For Ge (diamond), the lattice parameter a should come to 5.5733 Å, within 0.0100 Å, and the task is to find the share of Ge replaced by Si that does this. Calculations are made with PBE in GPAW. For reference, the settings that can be run are 0, 25, 62.5, 87.5 and 100 %. Values in between cannot be computed directly.

Starting at 87.5 %, the calculation gives 5.5081 Å.

The result lies below the target, and the direction is not yet known. A run at 62.5 % gives 5.5768 Å.

With this result inside the tolerance, the search is complete after two runs.

Interpolated between the runs, 5.5733 Å exactly corresponds to roughly 63.8 %.